Goal: a Debye temperature of 378.0 K, within 10.0 K, among 10 crystals that contain manganese. The Debye temperature comes from PET-OMat-S calculations in UPET 0.3.1, one candidate at a time. For each candidate, the table below lists the mean nearest-neighbour distance from earlier calculations.

```
candidate     structure  mean nearest-neighbour distance (Å)
Mn3Cd2Ni3C2        P4mm                               2.0945
NaMnFeO4           Imma                               1.9961
MnFe3Co2         P4/mmm                               2.4503
MgMn3Te4          P-43m                               2.7693
MnGa2Ir          P4/mmm                               2.6440
Mn3Fe2Ni4Pt3         Pm                               2.5458
Mn2Co2N          P4/mmm                               2.0193
Mn3ZnTe4          P-43m                               2.7190
MnCdS2             C2/m                               2.6458
Mn5Ni2Pt3        P4/mmm                               2.6194
```

The choice is guided by earlier results for crystals that contain manganese. In these, crystals with a larger mean nearest-neighbour distance mostly have a lower Debye temperature.

First candidate: MnCdS2, with a Debye temperature of 252.2 K. Below target. The next choice is MnFe3Co2, with a smaller mean nearest-neighbour distance of 2.4503 Å, giving 476.8 K. A linear estimate from the last two results gives a mean nearest-neighbour distance of about 2.5363 Å. The closest remaining candidate is Mn3Fe2Ni4Pt3 (2.5458 Å). Its result is 421.0 K. The last two results, on a straight line, call for a mean nearest-neighbour distance near 2.6194 Å. Mn5Ni2Pt3 comes closest with 2.6194 Å and gives 317.3 K. Summary after four runs: the search found no crystal. With 378.0 K as the target, the search rule and the results in hand place the wanted mean nearest-neighbour distance between 2.5458 Å and 2.6194 Å, and no remaining candidate has a value there. The closest result was 421.0 K, for Mn3Fe2Ni4Pt3.